Target: a band gap of 2.355 eV, give or take 0.100 eV. Candidates: 14 crystals that contain gallium. Method: TASK in GPAW 26.7.0, one crystal per run. The crystal structures were relaxed beforehand with r2SCAN, a different method from the one used here.

Each candidate with its mean atomic mass, which we already have:

| candidate | structure | mean atomic mass (u) |
|---|---|---|
| Ga3AsP2 | Imm2 | 57.7 |
| Ga2Te5 | I4/m | 111.1 |
| Al2Ga3Sb5 | Imm2 | 87.2 |
| GaTlS2 | I222 | 84.6 |
| GaN | wurtzite | 41.9 |
| GaBN2 | P-4m2 | 27.1 |
| Li2Ga2SeS3 | C2 | 41.1 |
| Ga2AsP | P3m1 | 61.3 |
| GaSe | I4/mcm | 74.3 |
| Ga2CdSiAs4 | I-42m | 72.5 |
| Ga2Se3 | Cc | 75.3 |
| Al3Ga5As8 | Cm | 64.3 |
| Ga2S3 | I4_1md | 47.1 |
| Ga2AsP | Cm | 61.3 |

Among crystals that contain gallium, a higher mean atomic mass has mostly gone with a smaller band gap in earlier results, so the search uses that.

1. First candidate: Ga2CdSiAs4. Its band gap comes out at 1.341 eV.
2. The result is below the target, so we move to a lower mean atomic mass. Ga3AsP2 has 57.7 u and gives 2.278 eV.

So this is the crystal we were looking for.